To find which of 9 crystals that contain indium has a mean nearest-neighbour distance of 2.13 Å within 0.03 Å, candidates are calculated one at a time with r2SCAN+D4 in VASP.

The table below gives the mean atomic mass of every candidate, which is known in advance.

| candidate | structure | mean atomic mass (u) |
|---|---|---|
| AlInTeSe | Pm | 87 |
| In3Sb2N | Immm | 100 |
| InB3N4 | P-43m | 25 |
| GaIn3Te4 | P3m1 | 116 |
| GaIn3Se4 | P3m1 | 91 |
| In2AsP | P3m1 | 84 |
| InAlN2 | Pmn2_1 | 42 |
| GaIn3N4 | Pm | 59 |
| In2SbAs | P3m1 | 107 |

Earlier results for crystals that contain indium show that those with a higher mean atomic mass mostly have a larger mean nearest-neighbour distance. This guides the choice of the next candidate. First, In2SbAs is calculated. Its mean nearest-neighbour distance is 2.69 Å. To bring the value down, a crystal with a lower mean atomic mass is chosen: GaIn3N4, at 59 u. It gives 2.05 Å. The value falls short of the target. Next is In2AsP, which has a higher mean atomic mass (84 u), and it gives 2.57 Å. The search ended without a match. Judging by the results so far and the rule that guided the search, the wanted crystal should have a mean atomic mass between 59 u and 84 u, but none of the untried candidates falls in that range. The closest result was that of GaIn3N4, at 2.05 Å.